For Bi2Te2Se (single layer), the aim is a film height of 7.13 Å, within 0.01 Å. The question is what share of Se replaced by S gets there, and PBE calculations in SIESTA answer it. Runs are possible at 0, 33.3, 66.7 and 100 %, and at no other settings.

The search opens at 0 %, with a result of 7.35 Å. With the first run at a limit of the range and its value too high, the remaining candidates all lie on one side. Trying 66.7 % next gives 7.20 Å. A straight line through the last two runs reaches the target at about 98 %. The nearest available setting is 100 %, which gives 7.13 Å. That meets the target within the tolerance, so no further runs are needed.